Out of 13 crystals that contain silicon, we want the one with a Debye temperature of 628 K within 20 K. The Debye temperature comes from PET-MAD-S 1.6 calculations in UPET, done candidate by candidate.

The following table collects the volume per atom of the candidates from earlier calculations.

| candidate | volume per atom (Å³) |
|---|---|
| WMoSi2Ge2 (Amm2) | 14.14 |
| Si4Ge6SnPb (Pmm2) | 23.95 |
| Hf2TiSi3 (P-3m1) | 17.88 |
| IrSi (P2_13) | 13.34 |
| Y5Si3Ge (P6_3/mcm) | 23.75 |
| WMoSiGe3 (Cm) | 14.58 |
| Si4CN3 (Cmmm) | 8.97 |
| Si4GeC5 (R3m) | 10.66 |
| BaSrSi4 (P2/m) | 24.51 |
| SiSn5 (P-3m1) | 32.73 |
| CdCu2SiSe4 (I-4) | 22.52 |
| PtIrSi2 (P2_1/m) | 14.74 |
| Mo2Si3Ge (P4mm) | 13.71 |

For crystals that contain silicon, earlier results show a Debye temperature that is mostly lower where the volume per atom is larger. We let this guide which candidate to try. We begin with Mo2Si3Ge and obtain 673 K. Too high. The next candidate is PtIrSi2, with a larger volume per atom of 14.74 Å³, and it gives 375 K. To bring the value up we choose a smaller volume per atom: WMoSi2Ge2 has 14.14 Å³ and gives 547 K. End of search, three runs in total. To reach 628 K, the crystal would need a volume per atom between 13.71 Å³ and 14.14 Å³, as both the results and the search rule indicate. None of the remaining untried candidates lies there. The closest value we obtained was 673 K, for Mo2Si3Ge.